Which of 13 crystals that contain nitrogen has a mean nearest-neighbour distance of 1.950 Å, within 0.030 Å? We calculate the mean nearest-neighbour distance for one candidate at a time. Each run uses rSCAN in VASP. The table below lists the candidates with their known mean atomic mass.

| candidate | structure | mean atomic mass (u) |
|---|---|---|
| Ta3SbN4O4 | Cm | 65 |
| ScAlIn2N4 | Cmmm | 45 |
| Ti7NbN8 | C2/m | 34 |
| ScAlGa2N4 | Pm | 33 |
| HfWCN | P3m1 | 97 |
| Hf2TiNbN4 | Pmn2_1 | 69 |
| TiNb2N3 | I4/mmm | 46 |
| Hf2W3N5 | P-6m2 | 98 |
| P3N5 | Imm2 | 20 |
| Nb2CN | P-3m1 | 53 |
| Ti2InN | R3m | 56 |
| AlBN2 | P3m1 | 16 |
| ZrHfCN | P3m1 | 74 |

Among crystals that contain nitrogen, a higher mean atomic mass mostly goes with a larger mean nearest-neighbour distance. This is known from earlier results. It guides the choice of candidates. The first candidate is Ti2InN. Its mean nearest-neighbour distance comes out as 2.312 Å. This is too high. So we pick a crystal with a lower mean atomic mass: AlBN2, with 16 u. It gives 1.639 Å. A linear estimate from the last two results points to a mean atomic mass near 34 u. The closest remaining candidate is Ti7NbN8 (34 u). The result is 2.104 Å. By a straight line through the last two results, we need a mean atomic mass of about 28 u. ScAlGa2N4 has 33 u, the nearest value left. Its result is 1.930 Å. This is the crystal we were looking for. The search stops here.